Finding the share of Se replaced by S that gives CdSe (zinc blende) the wanted band gap

We searched for the share of Se replaced by S that brings the band gap of CdSe (zinc blende) to 1.91 eV within 0.04 eV, calculating each setting with HSE06@PBE in GPAW 26.7.0. Before the calculations, the structures were relaxed with a different method, PBEsol. The available runs are restricted to 0, 25, 50, 75 and 100 %, and intermediate settings were not computed.

We started at 100 %, which gives 2.02 eV. With the first run at an extreme setting giving too high a value, there was only one way to go, and 50 % was run next, giving 1.62 eV. A straight line through the last two runs reaches the target at about 86 %. The nearest available setting is 75 %, which gives 1.82 eV. The neighbouring settings 75 % and 100 % bracket the target of 1.91 eV, but both results fall outside the tolerance, and the search stops without a match. The nearest result is 1.82 eV at 75 %. Joining the two results by a straight line gives about 86 % for the target.